Search over biaxial strain in the (0001) plane for a chosen density of Zn6CdTe4Se3 (R3m)

This entry records a search over biaxial strain in the (0001) plane for Zn6CdTe4Se3 (R3m). The target is a density of 5.482 g/cm³, within 0.009 g/cm³, and each run is a Stillinger-Weber calculation in LAMMPS. The available runs cover 0, +1, +2 and +3 % and nothing in between.

Starting at 0 %, I obtain 5.602 g/cm³.
With the value too high, I used what is known from physics: stretching a crystal usually lowers its density. That pointed me to +2 %, and the run gave 5.478 g/cm³.
That is within the tolerance, so I ended the search here after two runs.